Calculations with PBE in GPAW are used to determine the pressure at which the band gap of Tl3BiF6 (Fm-3m) equals 1.45 eV, within 0.02 eV. Only a limited set of settings is available for the calculations, namely 0, 0.5, 1 and 2 GPa.

The search is begun at 0 GPa, where 1.76 eV is found. At the first setting, which lies at one end of those available, the value is too high. It follows that the next candidate is 0.5 GPa. This run gives 1.68 eV. The linear estimate from the last two runs is about 1.94 GPa. Since 2 GPa is the nearest available setting, it is chosen, and it gives 1.45 eV. Since this lies within the tolerance, no further run is needed.